For TaNbW2 (P2/m), we ask which biaxial strain in the (001) plane gives a Fermi velocity of 6.236 ×10⁵ m/s, with a tolerance of 0.020 ×10⁵ m/s, and answer it with PBEsol runs in VASP 6.6.1. Runs can be performed at -2, -1, 0, +1 and +2 %, but not at any intermediate setting.

The first calculation, at 0 %, yields 5.925 ×10⁵ m/s.
This is too low, and one run does not show which way to go, so we try -1 %, which gives 6.023 ×10⁵ m/s.
By a linear estimate the target lies near -3.2 %. The nearest setting we can use is -2 %, which gives 6.229 ×10⁵ m/s.
This is within the tolerance, so the search ends here after three runs.